The aim is to identify, among 13 crystals of space group I-4m2, a crystal whose maximum zone-centre phonon frequency without LO shift is 373.8 cm⁻¹ within 20.0 cm⁻¹. Candidates are calculated sequentially with PBE, using the unnamed code.

For each candidate, the mean nearest-neighbour distance from earlier calculations is given in the following table.

<table>
<tr><th>candidate</th><th>mean nearest-neighbour distance (Å)</th></tr>
<tr><td>LuNbSiGeO8</td><td>1.78</td></tr>
<tr><td>GaSn</td><td>2.89</td></tr>
<tr><td>GeBiSbSe4</td><td>2.86</td></tr>
<tr><td>PbBi2Te4</td><td>3.14</td></tr>
<tr><td>Si4Ge5Sn</td><td>2.46</td></tr>
<tr><td>GeSn3C2</td><td>2.32</td></tr>
<tr><td>GeBiSbS4</td><td>2.76</td></tr>
<tr><td>KGaF4</td><td>1.98</td></tr>
<tr><td>GeBiSbTe4</td><td>3.05</td></tr>
<tr><td>TiVO4</td><td>1.93</td></tr>
<tr><td>YAgSO</td><td>2.49</td></tr>
<tr><td>GePb2</td><td>2.85</td></tr>
<tr><td>ZrNiRuSi2</td><td>2.46</td></tr>
</table>

Earlier results for crystals of space group I-4m2 show that those with a larger mean nearest-neighbour distance mostly have a lower maximum zone-centre phonon frequency without LO shift. This guides the choice of candidates.

LuNbSiGeO8 is calculated first. Its maximum zone-centre phonon frequency without LO shift is 994.6 cm⁻¹. As the result lies above the target, GePb2 is chosen next for its larger mean nearest-neighbour distance of 2.85 Å. It yields 166.2 cm⁻¹. A straight line through the last two results places the target at a mean nearest-neighbour distance of about 2.58 Å. Of the remaining candidates, YAgSO comes closest, at 2.49 Å, and gives 385.9 cm⁻¹. This lies within the tolerance, which identifies this crystal as the one sought.